This report tracks a search: we vary the biaxial strain in the (001) plane for SiSn (Imm2) until its minimum direct gap reaches 0.169 eV within 0.008 eV, calculating with mBJ in VASP. We relax the crystal structures with PBEsol before these calculations. We restrict the search to -1.2, 0, +1.2 and +2.4 %, since the setup allows runs at these settings only.

At 0 %, the first calculation yields 0.217 eV. This is too high, and one run does not show which way to go, so we make a second run at −1.2 %. It gives 0.243 eV. A straight line through the last two runs reaches the target at about +2.2 %. The nearest available setting is +2.4 %, and it gives 0.155 eV. The next run, at +1.2 %, lies between 0 % and +2.4 %, whose results enclose the target. It gives 0.193 eV. Between +1.2 % and +2.4 %, which sit next to each other among the available settings, the result crosses 0.169 eV without either run landing within the tolerance. The search reports +2.4 % as the closest, at 0.155 eV. Linear interpolation gives about +2.0 %.